Selecting from crystals that contain nickel for a required density

The aim is to find which of 10 crystals that contain nickel has a density of 6.8 g/cm³ to within 0.3 g/cm³. Candidates are taken one at a time and calculated with PBEsol in VASP.

The table below lists the mean atomic mass of each candidate, which is already known.

| candidate | structure | mean atomic mass (u) |
|---|---|---|
| NiPd2Sb4 | Cm | 108 |
| Fe4Ni3Pt | P4/mmm | 74 |
| NiPt | Imm2 | 127 |
| CoNiPtSi3 | Pmm2 | 66 |
| Ni2B | antifluorite | 43 |
| NiS | R3m | 45 |
| Zn4Ni | I4/mmm | 64 |
| Co2NiPtB4 | Pm | 52 |
| CoNiO2 | C2/m | 37 |
| MnCoNi2Pd2Pt2 | Pmmm | 104 |

Earlier results for crystals that contain nickel show that those with a higher mean atomic mass mostly also have a higher density. We used this to guide the choice of candidates.

Our first candidate, NiPd2Sb4, gives a density of 8.9 g/cm³. Since the value is too high, the next choice is Fe4Ni3Pt, with a lower mean atomic mass of 74 u. Its result is 10.8 g/cm³. With Fe4Ni3Pt the value went the wrong way, contrary to the rule of thumb. This shows that the mean atomic mass alone does not decide the result, and the search goes on. To bring the value down, we take CoNiO2, which has a lower mean atomic mass (37 u). This gives 7.0 g/cm³. This is the crystal we were looking for, so the search ends here.